The task: find the share of Ge replaced by Sn at which Si5Ge3C4 (Pm) has a density of 4.424 g/cm³, give or take 0.030 g/cm³. Calculations with r2SCAN, run in VASP 6.6.1, will answer it. In this tutorial, the only settings we can run are 0, 33.3, 66.7 and 100 %.

Starting at 0 %, the result is 4.132 g/cm³. Because we started at an extreme setting and the result was too low, there is only one direction left to go. Next comes 66.7 %, which gives 4.593 g/cm³. Next, we draw a straight line through the last two points. It meets the target near 42 %, so we run at 33.3 %, the closest setting, and get 4.434 g/cm³. That is within the tolerance of the target, so the search is finished.